**Selecting a crystal with a set longitudinal speed of sound from crystals of space group P3m1**

Which of 13 crystals of space group P3m1 has a longitudinal speed of sound of 3.237 km/s, within 0.100 km/s? Candidates are calculated one at a time with PBEsol in the unnamed plane-wave code.

Each candidate's mean nearest-neighbour distance, as obtained in earlier calculations, is given here.

```
candidate	mean nearest-neighbour distance (Å)
AlGaIn4As6	2.5515
Al2CuRh	2.5018
V3Ga2WC2	2.1827
Mg2CdHgTe4	2.7988
In3AsPN	2.3748
Zn3Cd3Se2S4	2.4159
Zn2CdHgS4	2.3893
Al2AsP	2.3949
InAuPd2Sn	2.6762
In3Bi2P	2.7251
In2SbAs	2.6869
La2HSeSF	2.5949
BeCd2Se3	2.4258
```

Within crystals of space group P3m1, candidates with a larger mean nearest-neighbour distance have mostly shown a lower longitudinal speed of sound in earlier results, which directs the selection.

The first candidate is Zn2CdHgS4, with a longitudinal speed of sound of 4.245 km/s. Since the value is too high, the next candidate is AlGaIn4As6, whose mean nearest-neighbour distance is larger (2.5515 Å). Result: 4.298 km/s. The result for AlGaIn4As6 moved away from the target, against the rule of thumb, so mean nearest-neighbour distance is not all that counts. The search continues. To lower the result, In2SbAs is tried, with a larger mean nearest-neighbour distance of 2.6869 Å. It gives 3.700 km/s. A straight line through the last two results puts the target at a mean nearest-neighbour distance of about 2.7917 Å. Of the remaining candidates, Mg2CdHgTe4 comes nearest (2.7988 Å) and gives 3.208 km/s. This crystal is the one sought, and the search ends.